### Matching a wanted volume per atom within a set of crystals that contain molybdenum

Here we have 15 crystals that contain molybdenum. We want one whose volume per atom is 13.098 Å³, give or take 0.200 Å³. The runs use SevenNet-0 in SevenNet, one candidate at a time.

For each candidate we already know the mean atomic mass:

```
candidate,mean atomic mass (u)
AlMoB3 (Cm),31.1
Fe2Mo (P6_3/mmc),69.2
Y5Mo2O12 (C2/m),43.6
VMo2N3 (P-3m1),47.5
TaMo (Cmmm),138.4
WMoSi4 (P2),65.4
WMo2Si6 (C222),60.5
NbCo6Mo (P-6m2),67.8
Ti4MoCN4 (Imm2),35.5
CrMo3N4 (P-3m1),49.5
Fe3Mo (Fm-3m),65.9
FeMo2B2 (P4/mbm),53.9
HfTiMo2N4 (Pmm2),59.3
ZrAlMo4N6 (P-3m1),48.8
CoNiMo2 (Pmmm),77.4
```

Earlier results for crystals that contain molybdenum show a pattern. Those with a higher mean atomic mass mostly have a larger volume per atom. We use this to choose the next candidate.

We start with VMo2N3. The result is 9.708 Å³.

The value is below the target. Next comes Fe2Mo, whose mean atomic mass is higher at 69.2 u. The result is 12.142 Å³.

The straight line through the last two results reaches the target at a mean atomic mass of about 77.7 u, and CoNiMo2 (77.4 u) is closest among those left. It gives 13.151 Å³.

We have found a match. CoNiMo2 gives 13.151 Å³.